### Which of the crystals of space group I4/mmm has the wanted c-axis lattice thermal conductivity at 300 K

This exercise looks for a c-axis lattice thermal conductivity at 300 K of 4.5 W/(m K), within 0.4 W/(m K), among 11 crystals of space group I4/mmm. Candidates are run one after the other with PBEsol in VASP 6.6.1.

The mean atomic mass needs no new calculation. Its values for all candidates are:

\begin{tabular}{lr}
\hline
candidate & mean atomic mass (u) \\
\hline
Li2GeN2 & 22.9 \\
Mg6ZnO7 & 23.1 \\
K2HgO2 & 62.2 \\
K6SeS2 & 42.0 \\
Bi2SeO2 & 105.8 \\
Li6SeS2 & 20.5 \\
MgPb2TeSe2 & 120.7 \\
K2MgF4 & 25.5 \\
La2TeO2 & 87.5 \\
Na6SeS2 & 31.2 \\
Mg8Se5S3 & 42.8 \\
\hline
\end{tabular}

Earlier results for crystals of space group I4/mmm show that those with a higher mean atomic mass mostly have a lower c-axis lattice thermal conductivity at 300 K. This guides the choice of the next candidate.

For Mg6ZnO7, the first candidate, the calculation gives 13.1 W/(m K).

Since the value is above the target, the next choice is Bi2SeO2, whose mean atomic mass is higher at 105.8 u. The result is 1.4 W/(m K).

A straight line through the last two results puts the target at a mean atomic mass of about 83.9 u. Of those left, La2TeO2 comes nearest (87.5 u), and it gives 4.4 W/(m K).

This crystal meets the target of 4.5 W/(m K), and the search stops here.